## Screening crystals that contain fluorine for a specified band gap

Find, among 14 crystals that contain fluorine, one with a band gap of 7.485 eV within 0.300 eV. Each candidate is calculated in turn with HSE06@PBE in GPAW 26.7.0. The structures had been relaxed beforehand with a different method, PBEsol. The table below lists the mean atomic mass of each candidate, known in advance.

```json
[
  {"candidate": "Rb2GeF6", "structure": "P-3m1", "mean atomic mass (u)": 39.7},
  {"candidate": "CsPbF3", "structure": "cubic perovskite", "mean atomic mass (u)": 79.4},
  {"candidate": "AuAsF4", "structure": "Cmmm", "mean atomic mass (u)": 58.0},
  {"candidate": "LiMgF3", "structure": "cubic perovskite", "mean atomic mass (u)": 17.6},
  {"candidate": "LaH2F", "structure": "P4/mmm", "mean atomic mass (u)": 40.0},
  {"candidate": "SrClF", "structure": "P6_3/mmc", "mean atomic mass (u)": 47.4},
  {"candidate": "LuYF6", "structure": "Fm-3m", "mean atomic mass (u)": 47.2},
  {"candidate": "K2SnF6", "structure": "P-3m1", "mean atomic mass (u)": 34.5},
  {"candidate": "Cd3Br2Cl2F2", "structure": "Fmmm", "mean atomic mass (u)": 67.3},
  {"candidate": "AlF3", "structure": "ReO3 type", "mean atomic mass (u)": 21.0},
  {"candidate": "NaGaF4", "structure": "Cmcm", "mean atomic mass (u)": 28.1},
  {"candidate": "Na3LiF4", "structure": "Pm-3m", "mean atomic mass (u)": 19.0},
  {"candidate": "Y3GeF5", "structure": "P-62m", "mean atomic mass (u)": 48.3},
  {"candidate": "Li4AgF5", "structure": "C2/m", "mean atomic mass (u)": 23.1}
]
```

For crystals that contain fluorine, earlier results show that those with a higher mean atomic mass mostly have a smaller band gap, so the choice follows mean atomic mass.

The search begins with Na3LiF4, giving 8.884 eV.

Too high, so the next pick has a higher mean atomic mass: NaGaF4, 28.1 u, giving 7.971 eV.

A linear estimate places the target at about 32.9 u in mean atomic mass. Of the remaining crystals, K2SnF6 (34.5 u) is nearest. Result: 7.666 eV.

Its value matches 7.485 eV within the tolerance, so this is the crystal looked for.